## Exercise: the biaxial strain in the (100) plane that gives Ca4SnPbO8 (P2/m) a chosen density

At what biaxial strain in the (100) plane is the density of Ca4SnPbO8 (P2/m) equal to 5.47 g/cm³, within 0.01 g/cm³? We answer with PBE runs in VASP. Only the settings -3, -2, -1 and 0 % can be used for runs.

Start at 0 %: the result is 5.24 g/cm³. Because stretching a crystal usually lowers its density, a result that is too low calls for −1 % next. It gives 5.32 g/cm³. The last two runs, joined by a straight line, meet the target at about −2.9 %. At −3 %, the nearest setting, the result is 5.47 g/cm³. This lies within the tolerance, so the search ends after three runs.